## Adjustment of the pressure to reach a chosen lattice parameter c for Li2HfF6 (P-31m)

Target: a lattice parameter c of 4.5579 Å for Li2HfF6 (P-31m), within 0.0080 Å. The setting varied is pressure, and each run is carried out with rev-vdW-DF2 in CP2K 2026.2. The permitted settings are fixed at 0, 3, 6 and 9 GPa, and no other values can be requested.

A first calculation at 0 GPa returns 4.6335 Å. Because pressure usually shortens the lattice parameters and the current value is too high, the workflow selects 3 GPa as the next setting. It returns 4.5787 Å.

The change was in the right direction but too small, so we go further, to 6 GPa, which yields 4.5409 Å. Between 3 GPa and 6 GPa, which are neighbours among the available settings, the result passes through 4.5579 Å without either run landing within the tolerance. The closest result is 4.5409 Å, from 6 GPa. Interpolating linearly gives an estimate of about 4.7 GPa.